**Finding a crystal with the wanted minimum direct gap among crystals of space group R3m**

This page records a search among 8 crystals of space group R3m for a minimum direct gap of 6.408 eV (tolerance 0.200 eV). Calculations were done one by one with HSE06+D3 in VASP. I collected the mean nearest-neighbour distance of the candidates from earlier calculations in this table:

```
candidate  mean nearest-neighbour distance (Å)
CuCN                                     1.384
SeCO                                     1.340
AuCN                                     1.413
InBiTe3                                  2.988
InBiSe3                                  2.776
CSO                                      1.290
InBiS3                                   2.649
Bi2Te3                                   3.083
```

In earlier results for crystals of space group R3m, the minimum direct gap is mostly smaller when the mean nearest-neighbour distance is larger. This trend guides the choice.

1. I began with InBiS3 and got 1.898 eV.
2. To bring the value up I chose CSO, with a smaller mean nearest-neighbour distance (1.290 Å). It gives 6.372 eV.

Done: CSO gives 6.372 eV, which is within tolerance, after two runs in total.